This search determines which of 13 crystals that contain hafnium reaches a mean nearest-neighbour distance of 2.9662 Å within 0.0300 Å. The mean nearest-neighbour distance is obtained with SCAN in VASP 6.6.1, for one candidate per run. The following table gives the mean atomic mass of every candidate, which is available in advance.

```
candidate   structure  mean atomic mass (u)
Hf2InAgO6      P4/mmm                    68
Hf3Nb3CrN7         Cm                    69
HfSi4GeC6        P3m1                    36
HfTiPb2O6       Fm-3m                    74
HfSi2          P6/mmm                    78
Hf3N4           Fd-3m                    84
HfTi          WC type                   113
HfNbPb2O6       Fm-3m                    78
BaSrHf2O6       Fm-3m                    68
Hf2InAuO6      P4/mmm                    76
Sc5HfFeSb2       Amm2                    78
HfO2           rutile                    70
HfTaAl4         F-43m                    78
```

Selection rule, valid for crystals that contain hafnium: a higher mean atomic mass mostly indicates a larger mean nearest-neighbour distance, according to earlier results. For Sc5HfFeSb2, the first crystal calculated, the mean nearest-neighbour distance comes out as 2.7771 Å. Since the value falls short of the target, the search moves to a higher mean atomic mass. Hf3N4, at 84 u, gives 2.0968 Å. The value for Hf3N4 deviates from the trend expected from its mean atomic mass. Factors other than mean atomic mass evidently contribute. The search goes on. Since the value falls short of the target, the search moves to a higher mean atomic mass. HfTi, at 113 u, gives 2.9783 Å. The result agrees with the target of 2.9662 Å within the tolerance. This crystal is therefore the one sought, found after three runs.